At what pressure does the lattice parameter b of GaCu6Sb (Pmm2) come to 5.2963 Å, within 0.0100 Å? Calculations with LDA in CP2K answer this. The runs are restricted to 0, 5, 10 and 15 GPa.

Run one, at 0 GPa, gives 5.4331 Å. The result is too high, and because pressure usually shortens the lattice parameters, the correction points toward 5 GPa. The run there gives 5.3576 Å. A linear estimate places the target at about 9.1 GPa. The run at the nearest setting, 10 GPa, yields 5.2950 Å. The target of 5.2963 Å is thus met within the tolerance.